Which of 11 tin-doped crystals has a substitution energy of 2.37 eV, to within 0.10 eV? The substitution energy is obtained candidate by candidate from r2SCAN+rVV10 calculations in the unnamed code. Earlier calculations give the change in volume per atom of each candidate, as listed in the following table.

| candidate | crystal structure | defect | change in volume (%) |
|---|---|---|---|
| MgB2 | P6/mmm | Sn-doped, cell of 72 atoms | 0.620 |
| Sc2BiP | P6_3/mmc | Sn-doped, cell of 32 atoms | -0.608 |
| VO2 | P4_2/mnm | Sn-doped, cell of 24 atoms | 3.194 |
| AlFeCo2 | Heusler | Sn-doped, cell of 32 atoms | 2.078 |
| HgSe | P3_221 | Sn-doped, cell of 24 atoms | -0.538 |
| MnNiF6 | R-3 | Sn-doped, cell of 32 atoms | 3.081 |
| Ge2Sb4Te7Se | Cm | Sn-doped, cell of 28 atoms | -0.686 |
| ScTaPb2O6 | Pmm2 | Sn-doped, cell of 40 atoms | 0.080 |
| ScGaSiGeO7 | P1 | Sn-doped, cell of 44 atoms | 2.305 |
| Al6Ni2CuPt | P3m1 | Sn-doped, cell of 30 atoms | 1.660 |
| Al2Ga4PN5 | P3m1 | Sn-doped, cell of 48 atoms | 2.248 |

Among tin-doped crystals, a larger change in volume per atom has in earlier results mostly gone together with a higher substitution energy, and the selection follows this relation.

The search begins with Sn-doped Al2Ga4PN5, whose substitution energy comes out as 4.71 eV. A result above the target calls for a crystal with a smaller change in volume per atom. The next candidate, Sn-doped ScTaPb2O6 (0.080 %), gives 0.35 eV. A linear estimate from the last two results puts the target near a change in volume per atom of 1.084 %. The nearest remaining candidate is Sn-doped MgB2, at 0.620 %, which yields 2.37 eV. This crystal thus meets the target of 2.37 eV within the tolerance and ends the search after three runs.